The maximum instantaneous d-shell moment of crystals that contain nitrogen: a search for a set value

The task is to find a crystal with a maximum instantaneous d-shell moment of 1.530 μB, within 0.010 μB. There are 12 crystals that contain nitrogen to choose from. We calculate them one by one with PBEsol+DMFT in w2dynamics. We did not relax the structures again. They had been relaxed with r2SCAN before. The calculations assume a paramagnet at 600 K. For each candidate, earlier calculations provide the maximum lasting d-shell moment. The following table collects them.

```json
[
  {"candidate": "Hf2NbN (Cmmm)", "max. lasting moment of a d shell (μB)": 0.12},
  {"candidate": "V4N5 (I4/m)", "max. lasting moment of a d shell (μB)": 0.17},
  {"candidate": "HfCuN2 (P3m1)", "max. lasting moment of a d shell (μB)": 0.02},
  {"candidate": "TaNbN2 (Pmm2)", "max. lasting moment of a d shell (μB)": 0.05},
  {"candidate": "Ti2CN (Pnnm)", "max. lasting moment of a d shell (μB)": 0.08},
  {"candidate": "Ti3AlN2 (P6_3/mmc)", "max. lasting moment of a d shell (μB)": 0.14},
  {"candidate": "Ta2CrRuN2 (P4mm)", "max. lasting moment of a d shell (μB)": 1.07},
  {"candidate": "Sc2TiN3 (P-3m1)", "max. lasting moment of a d shell (μB)": 0.09},
  {"candidate": "VZn2N3 (Cmc2_1)", "max. lasting moment of a d shell (μB)": 0.01},
  {"candidate": "TaNbN (P4/nmm)", "max. lasting moment of a d shell (μB)": 0.10},
  {"candidate": "Hf3TiN4 (Pmmm)", "max. lasting moment of a d shell (μB)": 0.17},
  {"candidate": "Ti2Ta2VN5 (P-6m2)", "max. lasting moment of a d shell (μB)": 0.20}
]
```

The maximum lasting d-shell moment helps us here. In earlier results for crystals that contain nitrogen, crystals with a larger maximum lasting d-shell moment mostly also had a larger maximum instantaneous d-shell moment. We start with Ti2Ta2VN5. The result is 1.691 μB. The value is above the target. Next comes Sc2TiN3, whose maximum lasting d-shell moment is smaller at 0.09 μB. The result is 1.370 μB. The straight line through the last two results reaches the target at a maximum lasting d-shell moment of about 0.14 μB, and Ti3AlN2 (0.14 μB) is closest among those left. It gives 1.536 μB. This is the crystal we want. It took three runs to find it.